### Screening films with (001) faces that contain cobalt for a wanted density of states near the Fermi level

The question here is which of 13 films with (001) faces that contain cobalt has a density of states near the Fermi level of 1.22 states/eV per atom, within 0.04 states/eV per atom. We calculate the density of states near the Fermi level for one candidate at a time with PBE in Quantum ESPRESSO 7.5. For each candidate, the mean nearest-neighbour distance is already known from earlier calculations:

\begin{tabular}{lrrr}
\hline
candidate & crystal structure & film & mean nearest-neighbour distance (Å) \\
\hline
Fe2Co(001) & Fmmm & 12.1 Å & 2.43 \\
CoNi3Si4(001) & P2\_1/m & 7.7 Å & 2.29 \\
CoRh2(001) & – & 12 Å, Co at the surface & 2.58 \\
FeCo(001) & Imma & 4.0 Å & 2.37 \\
Cr5Co2(001) & – & 10 Å, Co at the surface & 2.42 \\
Co(001) & fcc & 8.8 Å & 2.45 \\
FeCoNi(001) & – & 12 Å, Fe at the surface & 2.44 \\
FeCo2Ni2Mo(001) & – & 12 Å, Mo at the surface & 2.45 \\
CoAs(001) & Pnma & 11.7 Å & 2.32 \\
CoPdSi2(001) & P2\_1 & 9.3 Å & 2.35 \\
Co2Ru3(001) & – & 10 Å, Co at the surface & 2.55 \\
FeCo2Ni2Ru(001) & – & 12 Å, Ru at the surface & 2.45 \\
Co3Se4(001) & C2/m & 5.4 Å & 2.22 \\
\hline
\end{tabular}

The choice is guided by a trend seen in earlier results for films with (001) faces that contain cobalt: the ones with a larger mean nearest-neighbour distance mostly have a higher density of states near the Fermi level. Starting with Co3Se4(001), we get 0.86 states/eV per atom. That is too low, so we pick a crystal with a larger mean nearest-neighbour distance next: CoAs(001), whose mean nearest-neighbour distance is 2.32 Å. It gives 0.49 states/eV per atom. For CoAs(001), the value went the wrong way despite the rule of thumb. Clearly the mean nearest-neighbour distance does not tell the whole story, but we keep going. Since that falls short, we go for a larger mean nearest-neighbour distance. Co2Ru3(001), with a mean nearest-neighbour distance of 2.55 Å, gives 1.67 states/eV per atom. The result is above the target, so we move to a smaller mean nearest-neighbour distance and try Fe2Co(001), at 2.43 Å. It gives 0.75 states/eV per atom. To bring the value up, we choose a crystal with a larger mean nearest-neighbour distance, namely Co(001) (2.45 Å). The result is 1.21 states/eV per atom. So this crystal matches within the tolerance, and the search stops here.